Finding the share of Au replaced by Ag at which Au (fcc) reaches a target Young's modulus

Sought: the share of Au replaced by Ag that brings the Young's modulus of Au (fcc) to 80.8 GPa, within 0.6 GPa. Each run uses PET-MAD-S 1.6 in UPET. The available settings are 0, 25, 50, 75 and 100 %. No other setting can be run.

A first run at 75 % yields 79.0 GPa.

Too low, but the direction is not yet clear from a single run. A second run at 100 % gives 80.6 GPa.

This is within the tolerance. The search is complete after two runs.